**Searching crystals of space group P-6m2 that contain selenium for a target band gap**

Which of 9 crystals of space group P-6m2 that contain selenium has a band gap of 1.244 eV, within 0.040 eV? I calculate the band gap with GLLB-SC in GPAW, one candidate at a time. The calculations start from structures previously relaxed with PBE+D3(BJ).

The table gives the known mean atomic mass of each candidate.

```
candidate  mean atomic mass (u)
W2TeSe3                     122
Al2SeS                       41
Ga4Se3S                      68
WMoSe4                       99
MoSeS                        69
W2SeS3                       90
WTeSe                       130
Ga2SeS                       63
In2SeS                       85
```

In earlier results for crystals of space group P-6m2 that contain selenium, the band gap mostly falls as the mean atomic mass rises, so a higher mean atomic mass points to a smaller band gap. I picked candidates on that basis. My first calculation is for W2SeS3 and gives 1.370 eV. The result is too high. I move to a higher mean atomic mass and try WMoSe4 (99 u), which gives 1.232 eV. With this result, the search is complete. This is the crystal I was after.